Crystals of space group C2/m: looking for a given density

We are looking for a crystal among 15 crystals of space group C2/m whose density is 10.09 g/cm³, give or take 0.30 g/cm³. Each candidate is calculated separately with PBEsol in VASP 6.6.1.

We already know the mean atomic mass of all candidates. Here it is:

```
candidate   mean atomic mass (u)
LiInCo2O4                   38.0
Ca2I3Br                     90.1
SiGe3                       61.5
Zn2Sn3O8                    47.3
Ta2Nb5N7                    66.0
Ca2LaTaO6                   49.6
VPO5                        23.1
Ta3AlC4                     77.2
YGaInN3                     52.6
GaIn3Cu4O8                  49.8
TiNb2Al9                    39.7
In2BiSbTe4                 133.8
Al3NiPtRu                   72.6
HfTiN2                      63.6
Ga3Tl5                     153.9
```

The choice is guided by what earlier results show for crystals of space group C2/m: where the mean atomic mass is higher, the density is mostly higher as well. The first candidate is Ta3AlC4, and its density comes out as 12.05 g/cm³. Since the result is too high, the next candidate should have a lower mean atomic mass. We take GaIn3Cu4O8 (49.8 u) and get 6.36 g/cm³. From a straight line through the last two results, the target should sit at a mean atomic mass of about 67.8 u. Ta2Nb5N7, with 66.0 u, is the nearest remaining candidate and gives 10.42 g/cm³. A straight line through the last two results puts the target at a mean atomic mass of about 64.7 u. Among the remaining candidates, HfTiN2 comes nearest (63.6 u), and it gives 10.13 g/cm³. This is the one we were looking for, found after four runs.